The search covers 12 crystals of four elements. The goal is an effective electron mass of 0.265 mₑ within 0.040 mₑ, calculated for each candidate in turn with PBEsol in CP2K.

Earlier calculations give the band gap for every candidate. We collect these values in the following table.

```
candidate    structure  band gap (eV)
KLaSn2O6          Pmm2            0.9
Ta3VN4O4            Cm            1.4
Mg4SiSnO8        F-43m            2.9
Al5GaP3N3           Cm            0.4
Mg2HfSnO6           R3            3.5
Sr3HfTi2O9       P-3m1            2.2
Zn3Cd2Se2S3        R3m            1.0
BaSr2Ti3O9        P3m1            2.0
TiSi2GeO8         Imm2            1.7
Zr2HfTiO8         C222            3.0
LuScNb2O8           P2            3.5
Sr2TiPbO6         I4/m            1.6
```

The choice follows a trend from earlier results for crystals of four elements. Where the band gap is larger, the effective electron mass is mostly larger as well.

1. You start with Zr2HfTiO8, which gives 0.799 mₑ.
2. The value is too high. Next is BaSr2Ti3O9, whose band gap of 2.0 eV is smaller, and the result is 0.682 mₑ.
3. Since the value exceeds the target, Ta3VN4O4 comes next, with a smaller band gap of 1.4 eV. It gives 1.157 mₑ.
4. The result for Ta3VN4O4 moves away from the target, against the rule of thumb, so the band gap is not all that counts. The search continues. To bring the value down, you take Al5GaP3N3, with a smaller band gap (0.4 eV), and obtain 0.277 mₑ.

The value is close enough to 0.265 mₑ, so this crystal is the answer.